Searching films with (110) faces for a given ionisation energy

Out of 12 films with (110) faces, which one has an ionisation energy of 8.1 eV, within 0.1 eV? We calculate ionisation energy one candidate at a time with PBE in Quantum ESPRESSO. For each candidate, the mean nearest-neighbour distance is already known from earlier calculations, as shown in the table.

```
candidate      crystal structure                    film  mean nearest-neighbour distance (Å)
SiS2(110)                      –  10 Å, S at the surface                                 2.10
BP(110)              zinc blende                   8.0 Å                                 1.93
AlSb(110)            zinc blende                  11.0 Å                                 2.68
Cs3K2Cl5(110)             P4/mmm                  11.5 Å                                 3.37
Si5S8O2(110)                   –  10 Å, O at the surface                                 1.98
Cs2PbCl6(110)              Fm-3m                  11.5 Å                                 2.82
InAs(110)            zinc blende                   8.7 Å                                 2.66
AgPS3(110)                  C2/m                  22.6 Å                                 2.15
Rb2BrCl(110)              P4/mmm                  11.6 Å                                 3.45
Ba2InBi(110)                Amm2                   7.2 Å                                 3.36
SiO2(110)                    I-4                  12.5 Å                                 1.61
TiPtSi(110)         half-Heusler                   8.3 Å                                 2.48
```

Earlier results for films with (110) faces show that those with a larger mean nearest-neighbour distance mostly have a lower ionisation energy. We can use that to guide the choice. First up is InAs(110): 4.9 eV. This is too low. A crystal with a smaller mean nearest-neighbour distance is next. This is SiO2(110), with a mean nearest-neighbour distance of 1.61 Å. It gives 8.1 eV. This one meets the target of 8.1 eV within the tolerance, which makes it the crystal we were after.